### Finding the biaxial strain in the (001) plane that gives TiW4 (Fmmm) a chosen in-plane stress

For TiW4 (Fmmm), we searched for the biaxial strain in the (001) plane at which the in-plane stress equals −3.17 GPa to within 0.70 GPa, using PET-OMat-S as implemented in UPET. The setting can take only the values -1.6, -0.8, +0.8 and +1.6 %, and no other values were available for the calculations.

The first run, at −1.6 %, gives −7.02 GPa. Our value is too low. We know that more stretching needs more tensile stress, so the next setting to try is +0.8 %, and it yields 3.13 GPa. A straight line through the last two runs reaches the target at about −0.69 %. The nearest available setting is −0.8 %, which gives −3.34 GPa. With this, the target of −3.17 GPa is met within the tolerance, and the search is finished after three runs.